Which of 16 crystals that contain aluminium has a formation energy of −0.82 eV/atom, within 0.10 eV/atom? We calculate the formation energy candidate by candidate with PBE+D3 in SIESTA.

For each candidate, the mean nearest-neighbour distance is known from earlier calculations. The table lists these values.

```
candidate    structure  mean nearest-neighbour distance (Å)
AlBAsN           P-6m2                                1.894
AlGa5Sb6            Cm                                2.683
Al2SeS           P-6m2                                2.406
Al2TeSe            R3m                                2.569
Al3As2P           Imm2                                2.414
Al2Ga2SiO8        C2/m                                1.833
AlGa4As4P        I-4m2                                2.455
Al5SbAs4            Cm                                2.496
Lu2AlGaO6           R3                                1.982
Al2SbAs           P3m1                                2.555
AlGa3Sb4         P-43m                                2.683
Al3InSb4         P-43m                                2.716
AlGa4SbAs4       I-4m2                                2.510
AlGa5P6             Cm                                2.380
Al8Te3Se3S2         Pm                                2.490
Al2PN              R3m                                2.040
```

Among crystals that contain aluminium, a larger mean nearest-neighbour distance mostly goes with a higher formation energy, according to earlier results. We use this to pick the next candidate.

1. We begin with AlGa5Sb6 and find −0.15 eV/atom.
2. To lower the result, we pick AlGa4As4P, whose mean nearest-neighbour distance is smaller at 2.455 Å. The calculation gives −0.41 eV/atom.
3. Drawing a straight line through the last two results, we expect the target at a mean nearest-neighbour distance of about 2.095 Å. The nearest candidate left is Al2PN (2.040 Å), which yields −0.77 eV/atom.

That is within the tolerance, so the search has found its crystal.